The task: find, among 9 crystals that contain aluminium, a crystal whose transverse speed of sound is 3.13 km/s, within 0.05 km/s. Each candidate gets its own MACE-MPA-0 calculation in MACE. Below we list the mean atomic mass of the candidates, known beforehand.

```
candidate             mean atomic mass (u)
Al2SbP (P-4m2)                        51.7
TiAlRu2 (Heusler)                     69.2
TiNbAl4 (Amm2)                        41.5
AlSb3P4 (Pmm2)                        64.5
Al4Ni2PtIr (Pmm2)                     76.6
MgSc2Al2CdO8 (Pm)                     29.2
AlCdS2Cl (P2/m)                       47.8
AlGa2In3As4P2 (C222)                  72.7
AlGa3In2As3P3 (Cm)                    65.3
```

For crystals that contain aluminium, earlier results link a higher mean atomic mass to a lower transverse speed of sound in most cases. We let this steer the search.

The first candidate is AlSb3P4. It gives 2.03 km/s.

That is too low, so we turn to a crystal with a lower mean atomic mass: TiNbAl4, with 41.5 u. It gives 4.27 km/s.

A linear estimate from the last two results points to a mean atomic mass of about 53.2 u. We take Al2SbP, at 51.7 u the closest remaining candidate, and obtain 3.15 km/s.

This is the crystal we are looking for, so the search stops here.